The aim was to find which of 13 crystals that contain boron had a minimum direct gap of 1.74 eV, within 0.20 eV. The minimum direct gap was calculated for one candidate at a time with r2SCAN in the unnamed code.

For each candidate, the mean nearest-neighbour distance from earlier calculations is given here.

| candidate | structure | mean nearest-neighbour distance (Å) |
|---|---|---|
| LiGeBO4 | I-4 | 1.59 |
| Al2InB2N5 | R3m | 1.71 |
| AlBAs2 | Cm | 2.18 |
| GaCu2BSe4 | I-4 | 2.21 |
| GaCu2BS4 | I-42m | 2.08 |
| BP | wurtzite | 1.96 |
| Al2B3P2N3 | Cm | 1.71 |
| Ga2InBP4 | P3m1 | 2.25 |
| Al2GaInBP5 | R3m | 2.27 |
| AlB3P4 | P-43m | 2.06 |
| B3SbAsP | P3m1 | 2.04 |
| AlB2N3 | R3 | 1.62 |
| BaScBO3F2 | P-62c | 1.81 |

In earlier results for crystals that contain boron, those with a larger mean nearest-neighbour distance mostly had a smaller minimum direct gap, and this trend guided the search.

GaCu2BSe4 was taken as the first candidate. Its minimum direct gap was 1.29 eV.

Being too low, this pointed to a crystal with a smaller mean nearest-neighbour distance. The choice was AlBAs2, with 2.18 Å, and it gave 1.23 eV.

The result for AlBAs2 moved away from the target, against the rule of thumb, so the mean nearest-neighbour distance was not all that mattered. The search continued. Since the value was too low, GaCu2BS4 was calculated next, as its mean nearest-neighbour distance of 2.08 Å was smaller. The result was 1.02 eV.

For GaCu2BS4, the value moved the wrong way despite the rule of thumb, which showed that the mean nearest-neighbour distance was not the only factor. The search was continued. Being too low, this pointed to a crystal with a smaller mean nearest-neighbour distance. The choice was BP, with 1.96 Å, and it gave 2.90 eV.

A linear estimate from the last two results placed the target near a mean nearest-neighbour distance of 2.03 Å. The closest remaining candidate was B3SbAsP, at 2.04 Å, which gave 1.65 eV.

This crystal satisfied the target within the tolerance, and no further candidates were checked.